**BiSbO4 (P-4m2): pressure needed for a given density**

The pressure is sought at which the density of BiSbO4 (P-4m2) comes to 9.3 g/cm³, to within 0.1 g/cm³. Runs use PBEsol with Quantum ESPRESSO. The entries for this crystal cover 0, 5, 10 and 15 GPa and no other settings.

A first calculation at 0 GPa yields 8.6 g/cm³.
The value so far is too low. Since pressure raises the density, the next run uses 10 GPa, which gives 9.1 g/cm³.
A straight line through the last two runs reaches the target at about 14.0 GPa. The nearest available setting, 15 GPa, gives 9.3 g/cm³.
The result meets the target of 9.3 g/cm³ within the tolerance. The search is complete.